We look for the pressure at which BaTiO3 (R3m) has a mean nearest-neighbour distance of 2.0690 Å, within 0.0010 Å, using PBE calculations in VASP. Calculations are available only at the following settings: 0, 3, 6 and 12 GPa.

The first run, at 3 GPa, gives 2.0630 Å.

The result falls short of the target. A second run at 0 GPa, needed to find the direction, yields 2.0577 Å.

The last two runs, joined by a straight line, point to about 6.4 GPa. The run at 6 GPa, the nearest setting, gives 2.0690 Å.

With this value inside the tolerance, no further runs are needed.